The aim of this series is to determine at which biaxial strain in the (001) plane the density of ZrHfTi2Se8 (Pmm2) reaches 5.588 g/cm³, within 0.010 g/cm³. Calculations with CHGNet 0.3.0 in the chgnet package are used to answer this. Calculations can be carried out only at the following settings: -1, 0, +1 and +2 %.

The initial run was made at +2 % and produced 5.428 g/cm³. Because stretching a crystal usually lowers its density, a value that is too low indicates which side of the range to pursue. The run at 0 % was chosen on that basis and yields 5.588 g/cm³. This value agrees with the target of 5.588 g/cm³ within the tolerance, and the search ends here.